The goal is a crystal with a formation energy of -0.5270 eV/atom. A deviation of up to 0.0700 eV/atom is accepted. There are 10 crystals of four elements to choose from. We calculate them one by one with PBEsol in the unnamed plane-wave code. Earlier calculations give the mean nearest-neighbour distance of each candidate. The table lists these values.

```
candidate            mean nearest-neighbour distance (Å)
Ta4InTe4Se4 (F-43m)                                2.599
Li5MoP2N (P4/mmm)                                  2.153
HfSiSn2O8 (Cmmm)                                   1.916
In2Ag2SnSb (P-4m2)                                 2.872
Zn2Cd4SeS5 (P3m1)                                  2.438
Fe6Ni3Ir2Ru (Cmmm)                                 2.443
SrMnSeO6 (P312)                                    1.897
Ba2ScCu3O7 (Pmmm)                                  2.041
Zr2Ti3MoN6 (Cm)                                    2.111
GeAs2Te2S2 (Imm2)                                  2.452
```

Among crystals of four elements, earlier results link a larger mean nearest-neighbour distance to a higher formation energy in most cases. This guides the search. We start with In2Ag2SnSb. The calculated formation energy is 0.0009 eV/atom. The value exceeds the target. A smaller mean nearest-neighbour distance is called for. Ta4InTe4Se4 has 2.599 Å and gives -0.5518 eV/atom. The crystal matches the target within the tolerance. The search ends.